The question is at which biaxial strain in the (0001) plane the minimum direct gap of LiAlO2 (R-3m) reaches 6.10 eV, within 0.03 eV. We answer it with PBEsol calculations in VASP. We can only run the calculation at a fixed set of settings, namely -0.75, 0, +0.75 and +1.5 %.

The first run, at 0 %, gives 6.50 eV. That's over the target, and a single run doesn't show the direction. So we try +1.5 %, and that gives 6.10 eV. This result is within the tolerance, which ends the search.